We look for a crystal with an effective electron mass of 0.38 mₑ, give or take 0.01 mₑ, among 11 crystals that contain phosphorus. The calculations use AM05 in VASP and are done for one candidate at a time. The atomic positions and cell shapes come from an earlier relaxation with r2SCAN. We start from known values. The minimum direct gap of each candidate has been calculated before, and the table shows the results.

```
candidate           minimum direct gap (eV)
Au3PS3 (R3c)                            1.8
Al3In2As3P2 (R3m)                       0.9
Y2CdP2Br2 (R3m)                         0.5
AlGa2In2P5 (R3m)                        0.9
Al3CuP2Se2 (P-4m2)                      1.0
HgP4 (P2_1/c)                           0.7
AlInBP3 (Cm)                            0.7
GaInP2 (P3m1)                           0.6
Y2MgP2Br2 (R3m)                         1.3
AlIn5P6 (Cm)                            0.9
Ag3PS3 (R3c)                            1.7
```

Earlier calculations on crystals that contain phosphorus show that the effective electron mass mostly increases with the minimum direct gap. This rule, which we apply only to crystals that contain phosphorus, guides the choice.

A calculation for AlIn5P6 comes first and yields 0.08 mₑ. The value falls short, which points to a crystal with a larger minimum direct gap. For Ag3PS3 (minimum direct gap 1.7 eV) the calculation yields 0.45 mₑ. The result is above the target. The next candidate should have a smaller minimum direct gap, so we take Y2MgP2Br2 (1.3 eV) and obtain 0.39 mₑ. That matches the target of 0.38 mₑ, and the search is complete.